Search among 9 crystals of three elements for one with a Fermi velocity of 6.72 ×10⁵ m/s, with a tolerance of 0.20 ×10⁵ m/s. The Fermi velocity of each candidate is calculated in turn, with LDA in FLEUR MaX-R8.1. For the structures, a prior PBE relaxation was used.

Below, each candidate with its mean atomic mass, which is known beforehand.

```
candidate  structure  mean atomic mass (u)
ZrTaC2        P4/mmm                  74.0
Nb2CN           Imm2                  53.0
FeNi2Pt        P-6m2                  92.1
HfTaC2        P4/mmm                  95.9
ZrRuN2         P-3m1                  55.1
Hg2TeS          R-3m                 140.2
ZnCuO2         P-6m2                  40.2
TiTaC2        P4/mmm                  63.2
Zn2CuAu      Heusler                  97.8
```

Guiding the choice: in earlier results for crystals of three elements, those with a higher mean atomic mass mostly had a higher Fermi velocity.

Zn2CuAu is calculated first and gives 13.60 ×10⁵ m/s.

Above target, so the next pick is ZnCuO2, whose mean atomic mass, 40.2 u, is lower. Result: 2.93 ×10⁵ m/s.

A linear estimate from the last two results places the target near a mean atomic mass of 60.7 u. The closest remaining candidate is TiTaC2 (63.2 u), which gives 6.65 ×10⁵ m/s.

Close enough to 6.72 ×10⁵ m/s. This crystal is the one, found after three runs.